## Finding a target density for PdO (P4_2/mmc) by varying the share of O replaced by Se

At which share of O replaced by Se does the density of PdO (P4_2/mmc) reach 7.867 g/cm³, within 0.050 g/cm³? We answer this with calculations using MACE-MPA-0 in MACE 0.3.16. Runs are available at 0, 25, 50, 75 and 100 % and at no other settings.

A first calculation at 25 % yields 7.695 g/cm³.

Since the value is too low and one run gives no direction, we probe at 75 %. This gives 7.391 g/cm³.

The last step took us further from the target, so we try 0 %, on the other side. It gives 7.832 g/cm³.

At 0 % we get 7.832 g/cm³, which meets the target. The search needed three runs.